The question is which pressure gives Al2Cu9Ru (P-3m1) a density of 8.598 g/cm³, within 0.030 g/cm³. Runs at several settings with SevenNet-0 in SevenNet answer it. For reference, the available settings are 0, 2.5, 5, 7.5 and 10 GPa, and no others.

A first run is made at 0 GPa. The result is 8.019 g/cm³. The current value is too low. From physics, pressure raises the density, so the search steps to 2.5 GPa. This gives 8.177 g/cm³. A linear estimate from the last two runs puts the target near 9.2 GPa. The closest setting that can be used is 10 GPa, and it gives 8.584 g/cm³. The result meets the target within the tolerance, which ends the search after three runs.